Screening crystals of space group P4/mmm that contain palladium for a target minimum optical phonon frequency

In this section, 10 crystals of space group P4/mmm that contain palladium were searched for one with a minimum optical phonon frequency of 103.75 cm⁻¹ to within 2.00 cm⁻¹. The runs were made one after another with MACE-MPA-0 in MACE. The bulk modulus of each candidate was known from earlier calculations and is listed in the following table.

\begin{tabular}{lr}
\hline
candidate & bulk modulus (GPa) \\
\hline
FeNi5PdRe & 204 \\
V3Cd8Pd & 70 \\
Co2PdIrSi8 & 161 \\
MgGa6Pd & 56 \\
Co2PdRuSi8 & 166 \\
NaGa6Pd & 50 \\
Fe2CoNi8Pd & 204 \\
Ni2PdPt & 200 \\
MgTiPd2 & 84 \\
Fe3Pd4Pt & 181 \\
\hline
\end{tabular}

Previous results had indicated that, among crystals of space group P4/mmm that contain palladium, a higher bulk modulus usually meant a higher minimum optical phonon frequency, and candidates were chosen with this in view.

The first crystal calculated was NaGa6Pd. Its minimum optical phonon frequency came out at 43.65 cm⁻¹. Too low a value led to Fe2CoNi8Pd, whose bulk modulus of 204 GPa was higher. The calculation gave 102.74 cm⁻¹. With this, the crystal in question had been found, and the search concluded.